For ZnCdCl4 (single layer), the biaxial strain in its plane is adjusted until the ionisation energy comes to 8.941 eV, within 0.005 eV. The ionisation energy is calculated with HSE06@PBE in GPAW 26.7.0. Before these calculations, all structures had been relaxed with PBE. Runs are available only at 0, +1.2, +2.4 and +3.6 %.

Starting at 0 %, the calculation gives 8.866 eV. The starting setting was the most extreme one available. Its value fell short of the target. Settings on the far side do not exist, so the search moved the other way. With +2.4 %, the value is 8.940 eV. This value lies close enough to the target of 8.941 eV. The search is complete.